The task: among 10 crystals that contain lead, find one with an elastic constant C33 of 280.64 GPa, within 9.00 GPa. Each candidate is calculated in turn with PET-MAD-S 1.6 in UPET 0.3.1.

Below is the volume per atom of each candidate, taken from earlier calculations.

```json
[
  {"candidate": "HgPbTe2 (R-3m)", "volume per atom (Å³)": 31.70},
  {"candidate": "SnPbP2 (P-6m2)", "volume per atom (Å³)": 27.48},
  {"candidate": "Cd2SnPb2Se5 (R3m)", "volume per atom (Å³)": 26.35},
  {"candidate": "Li2PbBiP (P4mm)", "volume per atom (Å³)": 24.65},
  {"candidate": "CuPb4Se4S4 (R3m)", "volume per atom (Å³)": 26.57},
  {"candidate": "SiSn2Pb (P-4m2)", "volume per atom (Å³)": 32.55},
  {"candidate": "Li2WPbO6 (P4/m)", "volume per atom (Å³)": 12.00},
  {"candidate": "PbO2 (rutile)", "volume per atom (Å³)": 14.17},
  {"candidate": "Ca2PbF6 (P-3m1)", "volume per atom (Å³)": 14.81},
  {"candidate": "SiSn3Pb (R3m)", "volume per atom (Å³)": 33.28}
]
```

For crystals that contain lead, earlier results help. When the volume per atom is larger, the elastic constant C33 is mostly lower. The choice follows this trend.

Candidate one is SnPbP2. Its calculated elastic constant C33 is 118.78 GPa. Too low. We move to a smaller volume per atom and pick Ca2PbF6 (14.81 Å³). The result is 126.92 GPa. The value is below the target. Next is Li2WPbO6, with a smaller volume per atom of 12.00 Å³. It gives 399.63 GPa. Draw a straight line through the last two results. It reaches the target near a volume per atom of 13.23 Å³. The closest remaining candidate is PbO2 (14.17 Å³), which gives 282.38 GPa. This is within the tolerance. It is the crystal we were looking for.